The task is to find, among 8 crystals with the half-Heusler structure, a crystal whose effective hole mass is 0.17 mₑ. A deviation of 0.02 mₑ is allowed. The calculations use PBEsol in VASP 6.6.1, one crystal after another.

Earlier calculations give the minimum direct gap of each candidate. They are listed below.

| candidate | minimum direct gap (eV) |
|---|---|
| SrHF | 4.54 |
| LiCuS | 0.97 |
| ZrPdGe | 1.22 |
| ZrNiGe | 0.98 |
| ZrPtGe | 1.87 |
| HfPdGe | 1.49 |
| NbGaPt | 0.49 |
| TiPdGe | 1.52 |

Earlier results for crystals with the half-Heusler structure show that those with a larger minimum direct gap mostly have a larger effective hole mass. We use this to choose the next candidate.

We start with LiCuS. The result is 0.44 mₑ. The value is above the target. The next candidate should have a smaller minimum direct gap. We take NbGaPt, whose minimum direct gap is 0.49 eV. The result is 0.17 mₑ. This matches the target of 0.17 mₑ, so this crystal is the answer.